For Mn3IrN (Pm-3m), the share of Ir replaced by Ag is sought at which the maximum atomic spin moment equals 2.8 μB, within 0.1 μB. Calculations with PBE, carried out in VASP 6.6.1, provide the answer. It should be understood that results can be obtained solely at 0, 33.3, 66.7 and 100 %.

At 66.7 %, the starting point, the result is 3.1 μB. The result lies above the target. To establish which way to move, a second run is made at 0 %, yielding 2.8 μB. The result is thus close enough to the target, and the search is complete after two runs.